Which of 14 crystals of four elements has an effective electron mass of 0.511 mₑ, within 0.050 mₑ? Candidates are calculated one at a time with SCAN in GPAW. Before the calculations, the structures were relaxed using PBEsol. From earlier calculations, the minimum direct gap of each candidate is known. The values are given in the following table.

```
candidate,structure,minimum direct gap (eV)
CaMgC2O6,R-3,6.175
CsPbBrCl2,P4/mmm,1.874
RbLiTa2O6,Pmm2,2.737
K2TaNbO6,Fm-3m,2.286
Rb2TaNbO6,Fm-3m,2.194
Zn4TeSeS2,P3m1,0.687
NaLiTa2O6,R3,3.822
Sc2InBiO6,Cm,3.011
GaIn2As2P,Cm,0.448
ZrTiGe2O6,P4mm,2.979
Na2TaNbO6,Fm-3m,2.436
Cs2YAgCl6,P4/mmm,2.713
Cs2TaNbO6,Fm-3m,1.989
Al2CuAgSe4,I-4,1.407
```

Among crystals of four elements, a larger minimum direct gap has mostly gone together with a larger effective electron mass in earlier results, and the choice was made accordingly.

The search begins with Al2CuAgSe4, which gives 0.147 mₑ. Because the result is too low, Na2TaNbO6 is calculated next, as its minimum direct gap of 2.436 eV is larger. It gives 0.430 mₑ. A straight line through the last two results puts the target at a minimum direct gap of about 2.731 eV. Of the candidates left, RbLiTa2O6 comes nearest, with 2.737 eV, and it gives 0.491 mₑ. The result for RbLiTa2O6, 0.491 mₑ, meets the target of 0.511 mₑ. In total three runs were needed.